We next determine the thickness of a hydrogen-capped film with (110) faces that gives SiGe (zinc blende) an electron affinity of 3.10 eV, within 0.05 eV, through a series of PBE0@PBE calculations in GPAW. Structural relaxation was carried out separately, with PBE, ahead of these calculations. Runs are available at 4, 9.9, 15.9 and 21.8 Å and at no other settings.

The first run, at 15.9 Å, gives 3.00 eV. This is too low. We needed a second point to see which direction helps and chose 21.8 Å, which gives 3.12 eV. The result falls within the tolerance, so this setting is the one we keep.